The task is to find the biaxial strain in the (100) plane at which ZnCoSiO4 (Imma) has a strain normal to the plane of 0.707 %, within 0.100 %. The calculations are carried out with PBEsol in VASP. The set of available settings is limited to -2, -1, +1 and +2 %.

A first run at -2 % yields 1.595 %.

The value so far is too high. Since a crystal that is stretched in a plane usually gets thinner across it, the next setting should be +1 %, which gives -0.693 %.

From a straight line through the two most recent points, the target lies near -0.8 %. At -1 %, the nearest available setting, the result is 0.758 %.

The target of 0.707 % is met within the tolerance, and the search ends here.

The following table gathers the runs described above, listed in the order they were done.

| strain (%) | normal strain (%) |
|---|---|
| -2 | 1.595 |
| 1 | -0.693 |
| -1 | 0.758 |